We have been determining, by calculation with PBE in the unnamed code, which strain along [010] under uniaxial stress gives FeTe2 (Pnnm) a density of 8.062 g/cm³ to within 0.008 g/cm³. Only the settings -3, -2, -1 and 0 % were available for runs, and no values between them have been computed.

A first run at −3 % yielded 8.226 g/cm³. The value obtained so far was too high, and since stretching a crystal usually lowers its density, the search moved to −1 %, which gave 8.117 g/cm³.

Drawing a straight line through the two most recent results puts the target near 0.0 %. We therefore chose 0 %, which is as close as the settings allow, and found 8.061 g/cm³. Since this is within the tolerance, the search was complete.